Candidates among crystals of three elements for a required minimum direct gap

A minimum direct gap of 3.1 eV, within 0.1 eV, was sought among 15 crystals of three elements by calculating one candidate at a time with SCAN in VASP 6.6.1. The geometries were taken from an earlier relaxation with rev-vdW-DF2.

For all candidates, the mean atomic mass is known in advance, as listed below.

```
candidate         mean atomic mass (u)
WMoO6 (Pm)                        47.0
SnPbBr4 (P2/m)                   107.6
W2Se3S (P-6m2)                   106.1
MgPbO2 (P4mm)                     65.9
Sn2AsBr (Pmn2_1)                  98.1
Bi2Te2Se (R-3m)                  150.4
SnPS3 (R-3)                       49.2
WMoTe4 (C2/m)                    131.7
GeSnS2 (Pmc2_1)                   63.9
AlBN2 (Pmma)                      16.5
MgGeO2 (P4mm)                     32.2
WO2F2 (Pmc2_1)                    50.8
GeSnSe2 (P2_1/m)                  87.3
GeSnSe2 (Pmc2_1)                  87.3
SrSn3O4 (Cm)                      63.5
```

In the search, use was made of the tendency, seen in earlier results for crystals of three elements, of a higher mean atomic mass to go mostly with a smaller minimum direct gap.

For GeSnSe2 (Pmc2_1), the first candidate, the calculation gave 1.1 eV. This result is too low, so a candidate with a lower mean atomic mass was taken next: AlBN2, with a mean atomic mass of 16.5 u. It gave 3.1 eV. The search was accordingly concluded, this crystal being the one that was looked for.